The question is this. At which pressure does the mean nearest-neighbour distance of LaAlGe (I4_1md) reach 2.743 Å, within 0.001 Å? We answer it with calculations using PET-OMat-S in UPET. Not every setting can be computed. The runs are limited to 0, 0.5, 1 and 1.5 GPa.

A first calculation at 0 GPa gives 2.760 Å. Here the result is too high. Since pressure usually brings the atoms closer together, we can tell where to look rather than guess. The next run uses 1 GPa, and it yields 2.748 Å. A straight line through the last two runs reaches the target at about 1.42 GPa. The nearest available setting is 1.5 GPa, which gives 2.743 Å. This meets the target of 2.743 Å within the tolerance. The search took three runs.

All runs mentioned above are shown in the table below. Their order follows the order of the work.

| pressure (GPa) | mean nearest-neighbour distance (Å) |
|---|---|
| 0 | 2.760 |
| 1 | 2.748 |
| 1.5 | 2.743 |